**The band gap of crystals that contain cadmium and a search for a target value**

Here we search 14 crystals that contain cadmium for a band gap of 0.64 eV. The tolerance is 0.09 eV. We calculate one candidate after the other with LDA (VWN) in FLEUR. Before these calculations, the structures had been relaxed with PBE.

The mean atomic mass is already known for every candidate. Here it is:

<table>
<tr><th>candidate</th><th>structure</th><th>mean atomic mass (u)</th></tr>
<tr><td>MgCdSe2</td><td>R3m</td><td>74</td></tr>
<tr><td>Cd3Se2S</td><td>Immm</td><td>88</td></tr>
<tr><td>CdHg4Te5</td><td>I-4m2</td><td>155</td></tr>
<tr><td>LiCdF3</td><td>cubic perovskite</td><td>35</td></tr>
<tr><td>CdSe</td><td>rock salt</td><td>96</td></tr>
<tr><td>RbCdF3</td><td>cubic perovskite</td><td>51</td></tr>
<tr><td>Li4Cd2SnPb</td><td>R-3m</td><td>72</td></tr>
<tr><td>ZnCdSe2</td><td>P-4m2</td><td>84</td></tr>
<tr><td>AlInCdO4</td><td>Imma</td><td>45</td></tr>
<tr><td>SrCd</td><td>CsCl type</td><td>100</td></tr>
<tr><td>Cd2TeSe</td><td>P-6m2</td><td>108</td></tr>
<tr><td>Cd3SnSe2S2</td><td>P3m1</td><td>85</td></tr>
<tr><td>CdTe</td><td>zinc blende</td><td>120</td></tr>
<tr><td>Mg2CdSe3</td><td>P-3m1</td><td>66</td></tr>
</table>

We can lean on earlier results for crystals that contain cadmium. In those, crystals with a higher mean atomic mass mostly had a smaller band gap. The choice follows this trend.

We start with Cd3Se2S. The result is 0.00 eV. That is too low. So next we pick a crystal with a lower mean atomic mass: Mg2CdSe3, at 66 u. It gives 0.69 eV. The search is over after two runs: this crystal is the one we were looking for.